The goal is a density of 6.770 g/cm³ for TaVMoSi6 (P2), give or take 0.020 g/cm³. The question is what biaxial strain in the (001) plane gets there. We use PBE calculations in SIESTA to find out. Runs were possible at a fixed set of settings only. These were -2.4, -1.2, 0, +1.2 and +2.4 %.

At 0 %, the calculation gives 6.659 g/cm³. It is known that stretching a crystal usually lowers its density. With the value too low, the search turns to -1.2 %. The result there is 6.782 g/cm³. That meets the target of 6.770 g/cm³, so the search is over. Exactly 6.770 g/cm³ would lie near -1.08 %, if we interpolate between the runs.